The aim was to find the pressure at which the lattice parameter a of BaZrPb2Se7 (Imma) came to 8.7632 Å, within 0.0300 Å. The runs used SevenNet-l3i5 in SevenNet 0.13.0. Only a fixed set of settings was available for the simulations: 0, 1.5, 3 and 4.5 GPa.

The search began at 0 GPa, which gave 9.1230 Å.

The value so far was too high. Since pressure usually shortens the lattice parameters, the next run used 3 GPa, which gave 8.7549 Å.

That settled it. The result lay within the tolerance, and two runs had been enough.